We look for the share of Au replaced by Co that gives Au (fcc) a net spin moment per atom of 0.9 μB, within 0.1 μB. Each run is a PBE calculation in VASP 6.6.1. Pick the setting from this list: 25, 50, 75 and 100 %. Other values cannot be run.

The first run is at 75 %. It gives 1.3 μB.

The value is too high. We do not yet know the direction. A second run at 50 % gives 0.9 μB. At 50 % we get 0.9 μB. This meets the target of 0.9 μB. It took two runs.